### Finding the share of S replaced by Se at which NbCu3S4 (P-43m) reaches a target volume per atom

For NbCu3S4 (P-43m), the aim is to find the share of S replaced by Se at which the volume per atom comes to 21.8 Å³, within 0.1 Å³, using PBE calculations in the unnamed code. Only the settings 0, 25, 50, 75 and 100 % were available for the runs.

The first run, at 75 %, gives 22.8 Å³.

The value is too high. Which way to move is not yet known from one run, so 25 % is tried next and gives 21.8 Å³. Here the tolerance is met, and the search stops after two runs in total.